Calculations with PBEsol in VASP 6.6.1 are carried out on 12 crystals of space group R-3, one at a time, to find one with a mean nearest-neighbour distance of 1.86 Å, within 0.03 Å. For all candidates, the mean atomic mass is available in advance. The values are as follows.

| candidate | mean atomic mass (u) |
|---|---|
| Al6WO12 | 28.30 |
| PtSnBi2O6 | 82.77 |
| CsAuC2N2 | 63.65 |
| BaSc2FeO6 | 37.91 |
| LaCuC2O6 | 32.25 |
| AgSbO3 | 55.53 |
| Ba2BiSbO6 | 70.14 |
| ScInB2O6 | 27.74 |
| La3Pt2 | 161.38 |
| LiTi8O13 | 27.18 |
| Ti3MnS6 | 39.09 |
| CrIn6O12 | 49.10 |

Among crystals of space group R-3, a higher mean atomic mass has mostly been found together with a larger mean nearest-neighbour distance in earlier results, and the search is directed accordingly. ScInB2O6 is taken as the first candidate. The calculated mean nearest-neighbour distance is 1.54 Å. Since the result falls short of the target, the next candidate should have a higher mean atomic mass. AgSbO3, at 55.53 u, is selected and yields 2.08 Å. The straight line through the two latest results reaches the target at a mean atomic mass near 44.21 u. CrIn6O12, whose mean atomic mass of 49.10 u is the closest among those left, gives 1.98 Å. The target has been exceeded, which calls for a lower mean atomic mass. The next candidate is BaSc2FeO6, with 37.91 u, and the result is 2.00 Å. The outcome for BaSc2FeO6 runs against the rule of thumb, as it moves away from the target. The mean atomic mass is therefore not a complete guide, and further candidates are considered. Since the result exceeds the target, the next candidate should have a lower mean atomic mass. Al6WO12, at 28.30 u, is selected and yields 1.87 Å. With this result the search is complete after five runs. The crystal matches 1.86 Å within the tolerance.